The goal is a volume per atom of 12.282 Å³ for Zn4WO7 (F-43m), give or take 0.020 Å³. The question is what biaxial strain in the (111) plane gets there. We use LDA calculations in GPAW to find out. Runs were possible at a fixed set of settings only. These were -2, -1, 0, +1 and +2 %.

We start at 0 %. The result is 12.355 Å³. It is known that stretching a crystal usually gives it more volume. With the value too high, the search turns to −1 %. The result there is 12.239 Å³. The best the search can offer is −1 %, with 12.239 Å³. It is not within the tolerance. The target of 12.282 Å³ lies between the results for the neighbouring settings −1 % and 0 %. On a straight line between those results, it would be reached at about −0.6 %.